It is to be determined at which pressure the lattice parameter c of CsBiF4 (R-3m) is 22.297 Å, with a tolerance of 0.050 Å. CHGNet 0.3.0 calculations in the chgnet package are used for this. The choice of setting is confined to 0, 1.5, 3 and 6 GPa, as runs cannot be performed anywhere else.

A first run was made at 0 GPa, giving 23.400 Å. The value obtained so far is too high. Since pressure usually shortens the lattice parameters, the next run is made with 3 GPa, which gives 22.865 Å. According to a straight line through the last two points, the target lies at about 6.2 GPa. A run at the nearest setting, 6 GPa, yielded 22.330 Å. The value is accepted, since it falls within the tolerance of the target. The search ends after three runs.